**Search over strain along [11-20] under uniaxial stress for a target volume per atom of HfOs2 (P6_3/mmc)**

Target: volume per atom of HfOs2 (P6_3/mmc) equal to 16.751 Å³ (tolerance 0.005 Å³). Varied: strain along [11-20] under uniaxial stress. Method: MACE-MPA-0, MACE 0.3.16. Runs exist for -0.75, 0, +0.75 and +1.5 % only. Other settings are not covered.

The search starts at 0 %, which gives 16.787 Å³.

−0.75 % is chosen next. The value so far is too high, and stretching a crystal usually gives it more volume. The run with −0.75 % gives 16.753 Å³.

The result matches 16.751 Å³ within the tolerance. The search ends after two runs.